**Finding the biaxial strain in the (110) plane that gives SrTe (rock salt) a chosen mean nearest-neighbour distance**

We want the biaxial strain in the (110) plane at which SrTe (rock salt) has a mean nearest-neighbour distance of 3.288 Å. A deviation of up to 0.008 Å is acceptable. The calculations use PBEsol in Quantum ESPRESSO. Runs are available only at -1.2, 0, +1.2 and +2.4 %.

We begin at 0 %. The result is 3.303 Å. At this point the value is too high. A known fact helps here: stretching a crystal usually moves its atoms apart. It points the search toward -1.2 %. The value for -1.2 % is 3.264 Å. The search ends without a match. Settings -1.2 % and 0 % sit next to each other. Their results enclose 3.288 Å. Neither is close enough. The best run is 0 %, giving 3.303 Å. A linear estimate places the target at about -0.5 %.